# Finding a crystal with a target volume per atom among crystals that contain scandium

We look for a volume per atom of 11.554 Å³, within 0.100 Å³, among 10 crystals that contain scandium, calculating one candidate at a time with r2SCAN+D3(BJ)-ATM in the unnamed plane-wave code. The mean atomic mass of every candidate is already known:

```
candidate  structure  mean atomic mass (u)
ScAuF4          Cmmm                 52.99
Sc4InN5         C2/m                 36.47
LaSc2BiO6         R3                 53.38
ScAlGa2O6         Cm                 30.74
ScBN2           R-3m                 20.95
ScTaO4          P2/c                 48.32
Sc7InN8         C2/m                 33.85
YSc4N5          I4/m                 33.88
ScGaO3           R3c                 32.54
YScTaNbO8         P2                 44.64
```

Earlier results show a rule for crystals that contain scandium: if the mean atomic mass is higher, the volume per atom is mostly larger too. The choice follows this rule.

Candidate one is LaSc2BiO6, and its volume per atom is 13.420 Å³.

The result is above the target, so we move to a lower mean atomic mass. The crystal YScTaNbO8, at 44.64 u, gives 12.002 Å³.

Since the value is too high, the next candidate has a lower mean atomic mass: Sc4InN5 with 36.47 u, giving 11.544 Å³.

This crystal meets the target within the tolerance, and the search ends after three runs.